To find the biaxial strain in the (001) plane at which KLaZr2O6 (I-42m) has a strain normal to the plane of −1.3 %, within 0.2 %, a series of PBEsol calculations was run in VASP 6.6.1. Runs can be performed at -2.4, -1.2, +1.2 and +2.4 %, and at no settings in between.

The search begins at −2.4 %, with a result of 1.8 %. At this point the result is too high. It is known that a crystal that is stretched in a plane usually gets thinner across it. This points the search toward −1.2 %, where the value is 0.8 %. From the last two runs, a linear estimate puts the target at about +1.3 %. The closest setting available is +1.2 %, and there the result is −0.7 %. A straight line through the last two runs reaches the target at about +2.2 %. The nearest available setting is +2.4 %, which gives −1.4 %. The value is close enough to the target, and the search ends after four runs.